### Finding the biaxial strain in the (0001) plane that gives Si3Ge3Sn2C2 (R3m) a target in-plane stress

The target here is an in-plane stress of 2.94 GPa for Si3Ge3Sn2C2 (R3m), accepted within 0.40 GPa. Runs at different values of the biaxial strain in the (0001) plane are calculated with PBEsol in VASP 6.6.1 until one meets it. Only the settings -2.4, -1.2, +1.2 and +2.4 % can be computed.

The search starts at -1.2 %, where the result is -1.79 GPa. The current result is too low. Since more stretching needs more tensile stress, the next setting is chosen on the side that corrects this, which is +2.4 %. It gives 3.84 GPa. Since the results at -1.2 % and +2.4 % lie on either side of the target, the next run is placed between them, at +1.2 %. It gives 1.98 GPa. Since +1.2 % and +2.4 % are neighbours among the available settings and their results bracket 2.94 GPa without either being within the tolerance, no setting satisfies the search. The best available is +2.4 %, at 3.84 GPa. Linear interpolation gives about +1.8 % for the target.